## Nb (bcc): pressure required for a given linear thermal expansion coefficient at 300 K

Task: find the pressure at which the linear thermal expansion coefficient at 300 K of Nb (bcc) reaches 7.25 ×10⁻⁶/K, within 0.07 ×10⁻⁶/K. Calculations use PBEsol in VASP 6.6.1. The available settings are limited to 0, 2, 4, 6 and 8 GPa, and no runs are possible in between.

A first run at 4 GPa gives a value of 6.69 ×10⁻⁶/K. Since the value is too low and one run does not show the trend, the next run is at 8 GPa. Result: 6.09 ×10⁻⁶/K. Fitting a straight line to the last two results puts the target near 0.3 GPa. A run at 0 GPa, the nearest available setting, yields 7.40 ×10⁻⁶/K. Since the target falls between the values at 0 GPa and 4 GPa, 2 GPa is run next. Result: 7.03 ×10⁻⁶/K. The target of 7.25 ×10⁻⁶/K lies between the results for 0 GPa and 2 GPa, which are neighbouring settings, but neither result falls within tolerance. The closest is 0 GPa, at 7.40 ×10⁻⁶/K. Linear interpolation between the two reaches the target at about 0.8 GPa. The search ends without a matching setting.